# Search over biaxial strain in the (0001) plane for a target density of Zn2CdHgS4 (P3m1)

The target was a density of 5.223 g/cm³ for Zn2CdHgS4 (P3m1), with a tolerance of 0.008 g/cm³, and the setting to find was the biaxial strain in the (0001) plane. All runs used Stillinger-Weber in LAMMPS. Only the settings 0, +1, +2 and +3 % were available for runs, so I could not check anything in between.

Starting at 0 %, I got 5.340 g/cm³. Since stretching a crystal usually lowers its density and the current value was too high, the next run went to +2 %. That run gave 5.222 g/cm³. The result was within the tolerance, which ended the search after two runs. For exactly 5.223 g/cm³, interpolating between the runs gave a setting of about +1.98 %.